Calculations with VASP at the rSCAN level are applied to 8 crystals of space group I-42m, one at a time, to find a crystal whose minimum direct gap is 2.00 eV within 0.07 eV. The geometries entering these calculations stem from an earlier relaxation with PBE. The table below gives the mean atomic mass of each candidate, which is known beforehand.

\begin{tabular}{lr}
\hline
candidate & mean atomic mass (u) \\
\hline
Na3NbO8 & 24.16 \\
NaScHf2O6 & 52.09 \\
NaScTi2O6 & 25.97 \\
Mn2InAgTe4 & 105.37 \\
NaLaTi2O6 & 35.36 \\
NaMn2InTe4 & 94.76 \\
LiMn2InTe4 & 92.75 \\
Mn2InCuTe4 & 99.83 \\
\hline
\end{tabular}

Earlier results for crystals of space group I-42m point to a common trend: where the mean atomic mass is higher, the minimum direct gap is mostly smaller. This relation guided the choice of candidates.

Beginning with Mn2InAgTe4, one obtains a minimum direct gap of 1.55 eV.

Because the last value is too low, LiMn2InTe4 is chosen next for its lower mean atomic mass of 92.75 u, yielding 2.02 eV.

This crystal is therefore the one that was sought, and the search ended there.